We want the thickness of a film with (10-10) faces that brings the band gap of AlN (wurtzite) to 4.06 eV, with a tolerance of 0.01 eV. To find it, we run calculations with HSE06@PBE in GPAW at several settings. The structures used here were relaxed beforehand with r2SCAN. The available settings are limited to 8.1, 10.8, 13.5 and 16.2 Å.

We start at 10.8 Å. The result is 3.96 eV. The result falls short, and we do not yet know which way to move. Trying 8.1 Å gives 3.84 eV.

The last step went the wrong way, so we try 13.5 Å, on the other side. This gives 4.03 eV. Still short of the target after a step in the right direction. We try 16.2 Å, further on, and get 4.06 eV. This meets the target of 4.06 eV within the tolerance, which took four runs in all.